**Searching films that contain indium for a given ionisation energy**

Here the aim is to find, among 16 films that contain indium, one with an ionisation energy of 6.4 eV, within 0.1 eV. The calculations use SCAN in VASP and cover one candidate at a time. All structures had first been relaxed with r2SCAN.

For each candidate, the band gap is already known from earlier calculations. The following table gives these values.

```
candidate        crystal structure    film  band gap (eV)
ScInO3(0001)                   R-3  19.1 Å            3.4
AlIn2SbAs2(100)               Imm2   6.5 Å            0.5
LiInSe2(010)                Pna2_1  12.6 Å            2.2
In3SbAsP(010)                   Cm   8.7 Å            1.1
InAlN2(010)                     Cm   8.3 Å            1.3
Ga2InSb3(100)                I-4m2   8.9 Å            0.5
InAlSb2(11-20)                P3m1   4.5 Å            1.6
Sc2InN3(10-10)               P-3m1   8.4 Å            0.4
In2AsP(11-20)                  R3m   4.2 Å            1.9
GaInSb2(11-20)                 R3m   9.1 Å            0.7
ScInN2(110)                 P4/mmm   9.1 Å            0.2
Ga2InAs3(010)                 Imm2  12.5 Å            1.0
InSb(11-20)               wurtzite   9.2 Å            1.1
AlIn2AsP2(010)                  Cm   6.2 Å            0.9
Al3InN4(010)                    Cm   8.0 Å            1.9
InN(10-10)                wurtzite  12.3 Å            0.3
```

Earlier work on films that contain indium gives a rule. A larger band gap mostly means a higher ionisation energy. The search follows this rule.

The first candidate is Al3InN4(010). Its ionisation energy comes out as 5.6 eV. This falls short of the target. The next crystal, ScInO3(0001), has a larger band gap of 3.4 eV. Its result is 6.4 eV. That matches the target. No further crystal needs to be checked.